### What pressure gives MnFeNiO4 (Imma) the maximum atomic spin moment we are after

At what pressure does the maximum atomic spin moment of MnFeNiO4 (Imma) reach 3.26 μB, to within 0.01 μB? Calculations with PBEsol in GPAW answer the question. The choice is limited, as the calculations can be carried out only at 0, 2.5, 5 and 7.5 GPa.

We begin at 0 GPa, which yields 3.35 μB. The search began at an extreme setting, and the result came out too high. That leaves settings on one side only. Trying 2.5 GPa next gives 3.32 μB. A linear estimate from the last two runs points to roughly 7.5 GPa, so the next run is at 7.5 GPa, the nearest available, giving 3.26 μB. This falls within the tolerance of the target, and the search ends after three runs.

Below, the runs are listed one by one, in the same order as they were performed.

```json
[
  {"pressure (GPa)": 0, "max. spin moment of an atom (μB)": 3.35},
  {"pressure (GPa)": 2.5, "max. spin moment of an atom (μB)": 3.32},
  {"pressure (GPa)": 7.5, "max. spin moment of an atom (μB)": 3.26}
]
```